Calculations with PBEsol in VASP are used to determine the biaxial strain in the (001) plane at which ZrTa7C8 (I4/mmm) has a strain normal to the plane of 0.9 %, within 0.1 %. Runs can be carried out at -2.4, -1.2, +1.2 and +2.4 %, and at no other settings.

The search begins at -1.2 %, where the result is 0.4 %. It is known that a crystal that is stretched in a plane usually gets thinner across it. With the current value too low, the search therefore continues at -2.4 %, where the result is 0.9 %. In total two runs were needed, as this result falls within the tolerance.